Here the task is to pick, out of 10 crystals that contain strontium, one whose elastic constant C11 is 46 GPa, within 10 GPa. Each candidate is run separately with PBE in GPAW.

For each candidate, the formation energy is available from earlier calculations:

| candidate | structure | formation energy (eV/atom) |
|---|---|---|
| SrGa3 | Cu3Au type | -0.20 |
| SrMg2Bi2 | P-3m1 | -0.60 |
| BaSrZr2O6 | P4/mmm | -3.28 |
| SrSi2 | I4/mmm | 0.10 |
| SrSi2 | CdI2 type | -0.36 |
| SrTi2SnO6 | Fm-3m | -2.64 |
| SrCa3S | Pm-3m | -0.70 |
| SrMgS2 | R-3m | -1.73 |
| Sr2Ta2O7 | Fd-3m | -2.98 |
| SrMoGeO6 | P312 | -2.13 |

Earlier results for crystals that contain strontium show that those with a higher formation energy mostly have a lower elastic constant C11, which helps guide the choice.

A first run on SrGa3 yields 66 GPa.

That is too high, so a crystal with a higher formation energy comes next: SrSi2 (I4/mmm), whose formation energy is 0.10 eV/atom. It gives 45 GPa.

Close enough: this is the crystal that was wanted.